# Selection of crystals of space group P4/mmm that contain palladium by linear thermal expansion coefficient at 300 K

Which of 10 crystals of space group P4/mmm that contain palladium has a linear thermal expansion coefficient at 300 K of 13 ×10⁻⁶/K, within a tolerance of 2 ×10⁻⁶/K? To answer this, the linear thermal expansion coefficient at 300 K is computed for each candidate in turn with PBEsol in VASP. Earlier calculations provide the shear modulus of each candidate, as listed in the following table.

```
candidate  shear modulus (GPa)
LiScPd2                     43
K2PdCl4                      8
PdRh                       103
PdPt                        71
Hg2Pd                       27
VPd                        107
K2PdBr4                      7
PdRu                       128
TaPd                        86
PdIr                       133
```

For crystals of space group P4/mmm that contain palladium, the linear thermal expansion coefficient at 300 K has been found in most cases to decrease as the shear modulus increases, which informs the selection of the next candidate.

The first candidate is PdPt, and its linear thermal expansion coefficient at 300 K comes out at 9 ×10⁻⁶/K. Since the value falls short of the target, the search turns to a crystal with a lower shear modulus, namely LiScPd2 (43 GPa). The result is 14 ×10⁻⁶/K. With this value the search is complete, as this crystal meets the requirement.